Our task is to locate the biaxial strain in the (001) plane that brings the minimum optical phonon frequency of Si3Ge (P-4m2) to 106.98 cm⁻¹, within 0.60 cm⁻¹, by means of PBEsol calculations in VASP. The search is restricted to the settings at which runs can be performed, namely -4.5, -3, -1.5 and 0 %.

A first calculation at 0 % gives a value of 117.04 cm⁻¹.
The first run was made at the extreme setting, and the value obtained is too high. Only settings on one side remain, so -1.5 % is taken next. It gives 112.28 cm⁻¹.
A linear estimate from the last two results places the target near -3.2 %. We therefore run at -3 %, the nearest setting available, and obtain 106.91 cm⁻¹.
The result therefore meets the target within the tolerance. In total, three runs were needed.